**A wanted formation energy and where to find it among crystals that contain zinc**

Using r2SCAN in GPAW 26.7.0, we calculate the formation energy of 9 crystals that contain zinc one at a time until we find one that reaches -2.179 eV/atom within 0.100 eV/atom. We already know the mean atomic mass of all the candidates, and it is given in the following table.

```
candidate                 mean atomic mass (u)
MgV2ZnF10 (C2)                           27.25
ZnSiAs2 (Ama2)                           60.83
ZnCdO2 (Cmmm)                            52.45
Zn3Sn (Cu3Au type)                       78.71
ZnCd2HgSe2S2 (Aem2)                      89.11
Zn2BeHg3S6 (Cm)                          77.83
KZnF3 (cubic perovskite)                 32.29
ZnAg2SnS4 (I-42m)                        66.01
Mg3Zn2CdO6 (P3m1)                        34.34
```

Since earlier results for crystals that contain zinc mostly pair a higher mean atomic mass with a higher formation energy, we can use the mean atomic mass to steer the search among these candidates. Our first choice is ZnSiAs2, for which we obtain -0.227 eV/atom. As the last result is too high, we pick MgV2ZnF10, whose mean atomic mass of 27.25 u is lower, and find -3.186 eV/atom. The straight line through the two most recent results reaches the target at a mean atomic mass of about 38.68 u. Choosing the nearest remaining crystal, Mg3Zn2CdO6 with 34.34 u, we find -2.128 eV/atom. With this result inside the tolerance, we have found the crystal we were looking for.